### Search over the thickness of a film with (110) faces for a target electron affinity of HgTe (zinc blende)

For HgTe (zinc blende), the thickness of a film with (110) faces giving an electron affinity of 4.040 eV (within 0.020 eV) is determined by a series of PBE runs in GPAW 26.7.0. The crystal structures had been relaxed beforehand with PBEsol. Calculations are available for 6.9, 9.2, 11.5 and 13.8 Å only.

Starting at 13.8 Å, a value of 4.442 eV is obtained. The first run was made at the extreme setting and gave a value that is too high, so only settings on one side remain. The next run, at 9.2 Å, gives 4.168 eV. The change was in the right direction but too small. A run further on, at 6.9 Å, gives 4.036 eV. The target of 4.040 eV is met within the tolerance, and the search is stopped.